## Density of Al3P2N (P3m1) as a function of biaxial strain in the (0001) plane

Runs with LDA in GPAW are used to find the biaxial strain in the (0001) plane at which Al3P2N (P3m1) reaches a density of 2.75 g/cm³. A deviation of up to 0.01 g/cm³ is accepted. The runs are limited to -3, -1.5, 0, +1.5 and +3 %.

First run: at 0 %, the value is 2.63 g/cm³.
The value so far is too low. We know that stretching a crystal usually lowers its density. This points to −1.5 % as the next setting. It gives 2.69 g/cm³.
A straight line through the last two runs reaches the target at about −3.0 %. The nearest available setting is −3 %. It gives 2.75 g/cm³.
This is close enough to the target of 2.75 g/cm³. The search is complete.